Matching a target effective electron mass within crystals of space group Cm

This search covered 8 crystals of space group Cm and sought an effective electron mass of 0.212 mₑ, within 0.009 mₑ. Each candidate was calculated individually with PBEsol using VASP. Prior calculations supplied the band gap for the candidates, which is tabulated as follows.

| candidate | band gap (eV) |
|---|---|
| Al7GaSb4As4 | 0.427 |
| Mg3Cd3SeS5 | 1.814 |
| MgCd2Te2Se | 0.990 |
| Y2AlGaP4 | 0.796 |
| GeB12C2 | 2.203 |
| Al4GaBN6 | 3.840 |
| MgCd4HgS6 | 1.023 |
| HfIn4Si2GeO14 | 2.468 |

Candidates were chosen according to earlier findings for crystals of space group Cm, in which a larger band gap mostly accompanied a larger effective electron mass.

First, 0.119 mₑ was obtained for Al7GaSb4As4.

This result was too low, so a crystal with a larger band gap was taken next: MgCd4HgS6, with 1.023 eV, gave 0.124 mₑ.

As the result was too low, Mg3Cd3SeS5 followed, with a larger band gap of 1.814 eV. It gave 0.182 mₑ.

From a straight line through the two latest results, the target was expected near a band gap of 2.223 eV. We therefore calculated GeB12C2, with 2.203 eV, and obtained 0.430 mₑ.

The search terminated after four runs without identifying the wanted crystal. Its band gap was constrained by the results and the guiding rule to lie between 1.814 eV and 2.203 eV, yet the untried candidates all lay outside this range. The result closest to it was 0.182 mₑ, obtained for Mg3Cd3SeS5.